**Search for the strain along [11-20] under uniaxial stress that gives WMo3Se4S4 (P3m1) a target minimum direct gap**

Sought: the strain along [11-20] under uniaxial stress at which the minimum direct gap of WMo3Se4S4 (P3m1) reaches 1.03 eV, within 0.01 eV. This is answered by calculations with PBE+D3(BJ) in GPAW. Runs are restricted to the settings -3, -1.5, 0, +1.5 and +3 %.

First, 0 % is tried, giving 0.99 eV. The value is too low, and the direction to go is not yet clear. A second run at +3 % gives 0.85 eV. The last two runs, joined by a straight line, point to about -0.9 %. At -1.5 %, the nearest available, 1.06 eV is obtained. The search ends without a match. Between -1.5 % and 0 %, which are adjacent settings, the target of 1.03 eV is crossed, but neither result is within the tolerance. Closest: -1.5 %, giving 1.06 eV. By linear interpolation, the target would be reached at about -0.9 %.

The runs are collected in the following table, in the order in which they were carried out.

| strain (%) | minimum direct gap (eV) |
|---|---|
| 0 | 0.99 |
| 3 | 0.85 |
| -1.5 | 1.06 |